At which pressure does the volume per atom of FeNiAuPt (Pmmm) reach 13.90 Å³, within 0.05 Å³? We answer this with a series of PET-OMat-S calculations in UPET 0.3.1. Only the settings 0, 2, 4 and 8 GPa were available for the calculations, and any answer must be drawn from them.

We begin at 2 GPa, which yields 14.06 Å³.

The value so far was too high. Because pressure lowers the volume per atom, the next run used 4 GPa, which gave 13.91 Å³. This lies within the tolerance, so the search ends here.